We search for the biaxial strain in the (001) plane that brings the mean nearest-neighbour distance of PbSe (rock salt) to 3.0416 Å ± 0.0008 Å. All runs use PBEsol in GPAW 26.7.0. The choice of setting is limited to 0, +0.75, +1.5 and +2.25 %.

First run: 0 %, giving 3.0471 Å.

The first run used a setting at one end of the range. Its result was too high. Only settings on one side remain, so the next run uses +0.75 %. It gives 3.0434 Å.

The direction was right, the step too short. We continue to +2.25 % and get 3.0358 Å.

Between +0.75 % and +2.25 % the result crosses the target. At +1.5 % it is 3.0396 Å.

The results for +0.75 % and +1.5 % lie on either side of 3.0416 Å. The two settings are neighbours, and both results miss the tolerance. +0.75 % is the closest, with 3.0434 Å. A straight line between the results reaches the target at roughly +1.11 %.